Target: a density of 13.570 g/cm³ for FeNiPt (P3m1), within 0.040 g/cm³. Calculations with PBEsol in Quantum ESPRESSO search over biaxial strain in the (0001) plane. The search is limited to runs at 0, +1, +2 and +3 %.

Starting at 0 % gives 13.633 g/cm³. Because stretching a crystal usually lowers its density, a value that is too high points to +1 %. That setting gives 13.453 g/cm³. The target of 13.570 g/cm³ lies between the results for 0 % and +1 %, the two neighbouring settings, and is matched by neither within tolerance, so no setting is found. 0 % is closest, with 13.633 g/cm³. A linear estimate between them gives about +0.3 %.